# A search over crystals that contain lead for a given elastic constant C12

We search 13 crystals that contain lead for one whose elastic constant C12 equals 48.67 GPa within 3.00 GPa. Each candidate requires a calculation with PBEsol, carried out in VASP 6.6.1.

The following table gives the mean nearest-neighbour distance of the candidates, as obtained in earlier calculations.

\begin{tabular}{lrr}
\hline
candidate & structure & mean nearest-neighbour distance (Å) \\
\hline
Ba2ZrPbO6 & P4/mmm & 2.27 \\
ZrTiPb2O6 & Fm-3m & 2.14 \\
TiPbTeO2 & P4mm & 2.21 \\
ZnPbAsP & P3m1 & 2.48 \\
NbGaPb2O6 & P4/mmm & 2.11 \\
TiSnPb2O6 & Fm-3m & 2.14 \\
SnPb4Te5 & I4/mmm & 3.19 \\
Ag2PbAsI & P3m1 & 2.72 \\
Rb2PbCl6 & Fm-3m & 2.77 \\
ZrCuPb2 & P4/nmm & 2.86 \\
CdPb2Cl6 & P-31m & 2.69 \\
MgPb3S4 & R-3m & 2.84 \\
InPb & CsCl type & 3.31 \\
\hline
\end{tabular}

The choice is guided by earlier results for crystals that contain lead, which show that those with a larger mean nearest-neighbour distance mostly have a lower elastic constant C12.

Starting with ZrCuPb2, the elastic constant C12 is found to be 70.91 GPa.

This is too high, so a crystal with a larger mean nearest-neighbour distance is chosen next: SnPb4Te5, with a mean nearest-neighbour distance of 3.19 Å. It gives 50.53 GPa.

The result falls within the tolerance, and the search among the crystals stops here after two runs.